The target was a Debye temperature of 546.39 K, within 9.00 K, and the candidates were 8 crystals of space group R3 that contain oxygen. I calculated them one at a time with PET-OMat-S+D3(BJ) in UPET. The mean atomic mass of each candidate was already known and is listed below.

```json
[
  {"candidate": "Li2ZrSeO6", "mean atomic mass (u)": 28},
  {"candidate": "LaFe2BiO6", "mean atomic mass (u)": 56},
  {"candidate": "Li2TaSbO6", "mean atomic mass (u)": 41},
  {"candidate": "Li2ZrWO6", "mean atomic mass (u)": 38},
  {"candidate": "Li2ZrSO6", "mean atomic mass (u)": 23},
  {"candidate": "Li2WSnO6", "mean atomic mass (u)": 41},
  {"candidate": "Li7VO6", "mean atomic mass (u)": 14},
  {"candidate": "Li2TiWO6", "mean atomic mass (u)": 34}
]
```

In earlier results for crystals of space group R3 that contain oxygen, the Debye temperature was mostly lower when the mean atomic mass was higher, which I used to pick the next candidate.

My first pick was Li7VO6, with a result of 762.05 K. Since the value was too high, I went for Li2ZrWO6, with a higher mean atomic mass of 38 u. It came out at 540.25 K. The result was within the tolerance, so the search among the crystals ended here after two runs.